**Search over biaxial strain in the (001) plane for a target density in Fe2PtRu (P4/mmm)**

At which biaxial strain in the (001) plane does the density of Fe2PtRu (P4/mmm) come to 13.34 g/cm³, within 0.01 g/cm³? PBEsol calculations in VASP were used to find out. The available runs covered -0.5, 0, +0.5 and +1 %, and nothing in between or beyond.

The first run, at +1 %, gave 13.18 g/cm³. The last result was too low. The next setting, +0.5 %, was chosen on the side indicated by the fact that stretching a crystal usually lowers its density. It gave 13.23 g/cm³. A straight-line estimate through the last two results gave roughly -0.60 %. Rounded to the nearest available setting, -0.5 %, this yielded 13.34 g/cm³. The result met the target of 13.34 g/cm³ within the tolerance, so no further runs were made.

All runs from the steps above were collected in the table below, earliest first.

| strain (%) | density (g/cm³) |
|---|---|
| 1 | 13.18 |
| 0.5 | 13.23 |
| -0.5 | 13.34 |